Selecting one of the crystals with the cubic perovskite structure by its shear modulus

Calculations with PBEsol in Quantum ESPRESSO were made one candidate at a time to find which of 16 crystals with the cubic perovskite structure had a shear modulus of 91.3 GPa, with a tolerance of 5.0 GPa.

Previous calculations supplied the mean nearest-neighbour distance of all candidates, which are set out in the following table.

| candidate | mean nearest-neighbour distance (Å) |
|---|---|
| SrCrO3 | 2.0480 |
| KCoF3 | 2.1801 |
| SrTaO3 | 2.1761 |
| CsCdBr3 | 2.9691 |
| CsCdH3 | 2.2919 |
| LiPbH3 | 2.0239 |
| CaTlF3 | 2.3938 |
| CaTaO3 | 2.1570 |
| CsCdF3 | 2.4184 |
| KGeI3 | 3.1595 |
| CuWO3 | 2.0902 |
| BaSiO3 | 2.0511 |
| CaSnO3 | 2.1767 |
| SrGeO3 | 2.0574 |
| CsCdCl3 | 2.8200 |
| SnPbO3 | 2.2049 |

The selection was guided by earlier results for crystals with the cubic perovskite structure, in which the shear modulus was mostly lower where the mean nearest-neighbour distance was larger.

For SrGeO3, the first candidate, the shear modulus was 127.8 GPa.

As the value was above the target, CaTlF3 was calculated next, having a larger mean nearest-neighbour distance, 2.3938 Å. It gave 25.5 GPa.

By a linear estimate through the last two results, the target lay at a mean nearest-neighbour distance of about 2.1774 Å. Of those not yet calculated, CaSnO3, at 2.1767 Å, came closest. It gave 88.3 GPa.

This crystal was therefore the one sought, and the search ended after three runs.